### Locating the share of Se replaced by Te at which Pt2SnSe4S2 (single layer) reaches a target lattice parameter a

At which share of Se replaced by Te does the lattice parameter a of Pt2SnSe4S2 (single layer) reach 6.458 Å, within 0.020 Å? This is answered with r2SCAN calculations in VASP 6.6.1. The available settings are limited to 0, 25, 50, 75 and 100 %.

At 50 % the result is 6.519 Å.

This is above the target. To find which way to go, a second run follows at 25 %. It gives 6.447 Å.

This meets the target of 6.458 Å within tolerance, so no further runs are needed.

The interpolated setting for exactly 6.458 Å is about 28.8 %.